We search 8 crystals of two elements for one with a volume per atom of 16.68 Å³ within 0.60 Å³, calculating volume per atom with revPBE+D4 in VASP 6.6.1 for one candidate at a time.

The candidates and their known mean atomic mass:

| candidate | mean atomic mass (u) |
|---|---|
| TaN (rock salt) | 97.48 |
| PbTe (rock salt) | 167.40 |
| CdS (wurtzite) | 72.23 |
| HgTe (rock salt) | 164.09 |
| MoS2 (P6_3/mmc) | 53.36 |
| MoTe2 (P6_3/mmc) | 117.05 |
| MoSe2 (P6_3/mmc) | 84.63 |
| Cu3Au (Cu3Au type) | 96.90 |

Previous results for crystals of two elements establish a tendency for the volume per atom to be larger where the mean atomic mass is higher. The search makes use of this. Initial candidate: CdS, with 25.13 Å³. The next candidate, MoS2, has a lower mean atomic mass of 53.36 u, chosen because the last result was too high. Its result is 16.77 Å³. This crystal meets the criterion. The search ends after two runs.